The goal is to find, among 10 crystals of space group P-6m2, a crystal whose minimum direct gap is 2.7 eV to within 0.2 eV. The minimum direct gap was computed with HSE06 in VASP, candidate by candidate. For the geometries, I used structures that had already been relaxed with PBE, a different method. These are the candidates, along with their mean atomic mass, which is already known:

```
candidate  mean atomic mass (u)
ZrSiO4                    30.55
Na6BiSb                   58.59
Y2MgS4                    47.19
YBe2N2Cl                  28.40
Na6BiP                    47.24
Sc2GaInO6                 37.04
Sc3AlN4                   27.23
TiSiO4                    23.32
MgSc2SiO6                 23.83
Na6BiAs                   52.73
```

Among crystals of space group P-6m2, the earlier data show mean atomic mass and minimum direct gap mostly moving in opposite directions: a higher mean atomic mass usually means a smaller minimum direct gap. The choice of candidates follows that.

1. The first calculation is for MgSc2SiO6. It gives 3.4 eV.
2. That's too high, so next is a crystal with a higher mean atomic mass: YBe2N2Cl, at 28.40 u. It gives 2.7 eV.

This one meets the target of 2.7 eV, so the search ends here after two runs.